Finding the biaxial strain in the (100) plane that brings SnS (Pnma) to a chosen strain normal to the plane

At which biaxial strain in the (100) plane does the strain normal to the plane of SnS (Pnma) reach 0.8 %, within 0.2 %? Calculations with rVV10 in the unnamed code answer this. Each candidate setting must come from this list: -2.4, -1.2, +1.2 and +2.4 %.

The first run, at +1.2 %, gives -0.8 %. So far the result is too low, and physics points the way: a crystal that is stretched in a plane usually gets thinner across it. The search therefore tries -1.2 % and obtains 0.8 %. The value falls inside the tolerance around the target, which ends the search after two runs.